For ZrHfN2 (Pmma), which biaxial strain in the (010) plane gives a density of 10.91 g/cm³, to within 0.03 g/cm³? Calculations with PBE, run in VASP, will tell us. Calculations are possible at -3.6, -2.4, -1.2 and 0 %, but not at any setting in between.

The first run, at 0 %, gives 10.38 g/cm³. The value so far is too low. Since stretching a crystal usually lowers its density, the next setting should be -2.4 %, which gives 10.74 g/cm³. A straight line through the last two runs reaches the target at about -3.5 %. The nearest available setting is -3.6 %, which gives 10.93 g/cm³. This is within the tolerance, so the search stops here.